Calculations with PBEsol in VASP were used to determine the biaxial strain in the (001) plane at which FeP2 (Pnnm) attains a band gap of 0.296 eV, within 0.010 eV. Within this study, runs can be made at 0, +1.5, +3 and +4.5 % and at no other setting.

Our initial setting of +4.5 % gives 0.146 eV. +3 % was tried next, because the first run, made at the end of the range of settings, gave a value that was too low and left candidates on one side only. It gave 0.219 eV. A straight line through the last two runs reaches the target at about +1.4 %. The nearest available setting, +1.5 %, gives 0.299 eV. This lies within the tolerance, and the search for 0.296 eV ended after three runs.